## Locating the biaxial strain in the (001) plane that yields the required effective hole mass in PbClF (P4/nmm)

Runs with GLLB-SC in GPAW are used to determine the biaxial strain in the (001) plane at which PbClF (P4/nmm) has an effective hole mass of 0.985 mₑ, within 0.006 mₑ. The crystal structures were relaxed beforehand with PBE. Calculations are available only at -3, -1.5, 0 and +3 %.

At 0 %, the first calculation gives 1.058 mₑ. As the result is too high and the direction is not yet known, a further run is made at −1.5 %. This gives 1.001 mₑ. This moved towards the target but fell short. A run further on, at −3 %, gives 0.972 mₑ. No setting meets the tolerance. The target of 0.985 mₑ lies between the results for the neighbouring settings −3 % and −1.5 %, but neither is close enough. The nearer is −3 %, with 0.972 mₑ, and a straight line between the two results reaches the target at about −2.3 %.